This search covers 10 crystals that contain nitrogen. We seek an elastic constant C11 of 383.1 GPa within 10.0 GPa. Each candidate is calculated in turn with PET-OMat-S in UPET. The formation energy of the candidates, from earlier calculations, is listed below.

<table>
<tr><th>candidate</th><th>formation energy (eV/atom)</th></tr>
<tr><td>Ta2SiN (P4/mmm)</td><td>-0.0545</td></tr>
<tr><td>HfSi5N8 (R-3m)</td><td>-0.9178</td></tr>
<tr><td>Hf5SiN8 (R-3m)</td><td>-1.4464</td></tr>
<tr><td>TaMoN2 (P-6)</td><td>-0.8109</td></tr>
<tr><td>Zr2Ta3N5 (I4/mmm)</td><td>-1.2575</td></tr>
<tr><td>In5C3N (P6_3mc)</td><td>0.7783</td></tr>
<tr><td>Al3As2N (I-4m2)</td><td>-0.5076</td></tr>
<tr><td>YAl2Ga4SbN8 (I-4m2)</td><td>-0.5375</td></tr>
<tr><td>Ti2N (P-31m)</td><td>-1.3298</td></tr>
<tr><td>Hf4VN5 (R-3m)</td><td>-1.6412</td></tr>
</table>

The choice follows a trend from earlier results for crystals that contain nitrogen: where the formation energy is higher, the elastic constant C11 is mostly lower.

First, In5C3N: the elastic constant C11 is 171.6 GPa. Below the target, the search moves to a lower formation energy and takes Ta2SiN (-0.0545 eV/atom). This gives 336.5 GPa. The last two results suggest, by a linear estimate, a formation energy of about -0.2898 eV/atom. Al3As2N is closest among those left, at -0.5076 eV/atom. It yields 180.4 GPa. Al3As2N breaks the rule of thumb. Its result lies further from the target. Other factors besides formation energy matter. The search continues. Since the value is too low, we try Hf5SiN8. Its formation energy of -1.4464 eV/atom is lower. The result is 385.7 GPa. This crystal is the one sought, and the search stops.